# Tuning the mean nearest-neighbour distance of WB2 (P6_3/mmc) by biaxial strain in the (10-10) plane

We look for the biaxial strain in the (10-10) plane that brings the mean nearest-neighbour distance of WB2 (P6_3/mmc) to 1.931 Å, to within 0.001 Å, with PBE calculations run in GPAW. Only -2.4, -1.6, -0.8 and 0 % are available as settings for the runs.

At 0 %, the first result is 1.940 Å.

The value so far is too high. Since stretching a crystal usually moves its atoms apart, the next setting is -1.6 %, which gives 1.924 Å.

A straight line through the last two runs reaches the target near -0.90 %. The nearest available setting is -0.8 %, which gives 1.932 Å.

The result is close enough to 1.931 Å, and the search ends here.